Target: a mean nearest-neighbour distance of 2.4904 Å for TlPt2S3 (P-3m1), within 0.0004 Å. The setting to vary is the biaxial strain in the (0001) plane. All runs use SevenNet-l3i5 in SevenNet 0.13.0. Settings are fixed in advance. They are -1.5, -0.75, 0, +0.75 and +1.5 %, and runs are possible at these only.

First run: at 0 %, the value is 2.4944 Å.
The value so far is too high. It is known that stretching a crystal usually moves its atoms apart. The next setting is therefore -0.75 %. It gives 2.4924 Å.
The last two runs suggest, on a straight line, a setting of about -1.50 %. The nearest available one is -1.5 %. At -1.5 %, the value is 2.4904 Å.
The result meets the target of 2.4904 Å within the tolerance. The search stops after three runs.

The table lists all runs described above. They appear in the order they were made.

| strain (%) | mean nearest-neighbour distance (Å) |
|---|---|
| 0 | 2.4944 |
| -0.75 | 2.4924 |
| -1.5 | 2.4904 |